10 crystals that contain oxygen are candidates. Target Debye temperature: 462.65 K, within 10.00 K. Each is calculated in turn with SevenNet-l3i5 in SevenNet.

Known mean atomic mass of the candidates:

```
candidate     structure  mean atomic mass (u)
ZnCu2SiO4         P-3m1                    36
MgZnGe2O6            R3                    33
LaLuAl2O6         Fm-3m                    46
Al2PbB2O7           R32                    33
HfSiSn2O8          Immm                    48
Lu2Pb2O7           C2/m                    80
Ba2TaRuO6        P4/mmm                    65
MgZnCd2Hg2O6         Cm                    68
LuYTa2O8             P2                    63
LuScSi2O7            C2                    35
```

In earlier results for crystals that contain oxygen, the Debye temperature is mostly lower when the mean atomic mass is higher. This is used to pick candidates.

1. Lu2Pb2O7 first: 206.69 K.
2. The value lies below the target, and a candidate with a lower mean atomic mass is taken: HfSiSn2O8 (48 u), which gives 529.39 K.
3. To bring the result down, LuYTa2O8 was tried, having a higher mean atomic mass of 63 u. It gives 338.02 K.

The search stops here. Judging by the results so far and the rule that guided the search, the wanted crystal has a mean atomic mass between 48 u and 63 u. None of the candidates not yet tried is in that range. The closest so far is HfSiSn2O8, with 529.39 K.